### A search among germanium-doped crystals for a chosen maximum gap near the Fermi level

To find a crystal among 13 germanium-doped crystals with a maximum gap near the Fermi level of 1.82 eV, within 0.07 eV, the candidates were calculated one by one with HSE06, using the unnamed code.

Before the search, the distance to the site's neighbours of every candidate was available from earlier work, and these values were tabulated as follows.

| candidate | crystal structure | defect | mean distance to neighbours (Å) |
|---|---|---|---|
| CdSiP2 | I-42d | Ge-doped, cell of 40 atoms | 2.598 |
| ZnAg2SiS4 | Pc | Ge-doped, cell of 32 atoms | 2.224 |
| Na3InP2O8 | C2/m | Ge-doped, cell of 56 atoms | 1.746 |
| Sn2Pb4Te5Se | P3m1 | Ge-doped, cell of 36 atoms | 3.138 |
| AuPO4 | C2/c | Ge-doped, cell of 36 atoms | 1.784 |
| ZrZnN2 | P3m1 | Ge-doped, cell of 36 atoms | 2.536 |
| Cd2SnO4 | Pbam | Ge-doped, cell of 28 atoms | 1.945 |
| MgCu2SiSe4 | Pmn2_1 | Ge-doped, cell of 32 atoms | 2.375 |
| ScSiSe3 | – | Ge-doped, sheet, cell of 40 atoms | 2.351 |
| PbTiO3 | P4mm | Ge-doped, cell of 30 atoms | 2.437 |
| SnO2 | Pa-3 | Ge-doped, cell of 48 atoms | 1.945 |
| MoBi6O12 | R-3 | Ge-doped, cell of 57 atoms | 2.447 |
| Cu2HgSiTe4 | I-42m | Ge-doped, cell of 40 atoms | 2.615 |

Earlier results for germanium-doped crystals showed that those with a larger distance to the site's neighbours mostly had a smaller maximum gap near the Fermi level, and this guided the choice of candidates.

The calculation for Ge-doped ScSiSe3, the first candidate, gave 2.15 eV.

Since the result was too high, the next candidate was chosen with a larger distance to the site's neighbours. This was Ge-doped ZrZnN2 (2.536 Å), which gave 0.94 eV.

A straight line through the last two results placed the target at a distance to the site's neighbours of about 2.401 Å. Of the remaining candidates, Ge-doped MgCu2SiSe4 came nearest, with 2.375 Å, and gave 1.85 eV.

This crystal met the target within the tolerance, which concluded the search after three runs.